# Search among crystals of space group P2_1/c for a given minimum direct gap

Of 15 crystals of space group P2_1/c, the one whose minimum direct gap equals 0.80 eV to within 0.20 eV is to be identified. Calculations are done singly, with r2SCAN using VASP 6.6.1. The geometries were not relaxed in these calculations but taken from an earlier relaxation with LDA. The mean atomic mass of each candidate, known beforehand, is given in the table below.

| candidate | mean atomic mass (u) |
|---|---|
| FeAsS | 54 |
| SiSe2O6 | 31 |
| TaNO | 70 |
| HfO2 | 70 |
| SrSnS2 | 68 |
| BaSnS2 | 80 |
| ZrHfO4 | 56 |
| SrLa2HfO6 | 64 |
| ZrO2 | 41 |
| SiTe2O6 | 42 |
| La2HfPbO6 | 76 |
| PdPtSe2S2 | 87 |
| LaTaO4 | 64 |
| Ba3Sn2As4 | 105 |
| WAs2O7 | 45 |

Earlier results for crystals of space group P2_1/c show that those with a higher mean atomic mass mostly have a smaller minimum direct gap. This trend guides the choice of candidates here. Starting with WAs2O7, the result was 3.10 eV. Too high. Following the rule of thumb, La2HfPbO6 was chosen next for its higher mean atomic mass of 76 u, and it gave 3.16 eV. Against expectation, La2HfPbO6 gave a result further from the target. The mean atomic mass does not account for everything, and the search goes on. As the value is too high, the search moved to a higher mean atomic mass, choosing Ba3Sn2As4 (105 u). The calculation gave 0.98 eV. The result matches the target of 0.80 eV, so this is the crystal that was looked for. The search took three runs.